We want the pressure at which BP (zinc blende) has a density of 3.147 g/cm³, give or take 0.020 g/cm³, and find it with r2SCAN in VASP. The runs are restricted to 0, 5, 10 and 20 GPa. No other settings can be used.

The first run, at 5 GPa, gives 3.066 g/cm³.

As pressure raises the density, and the result so far is too low, 10 GPa is tried next. It yields 3.145 g/cm³. This meets the target of 3.147 g/cm³ within the tolerance, so no further runs are needed.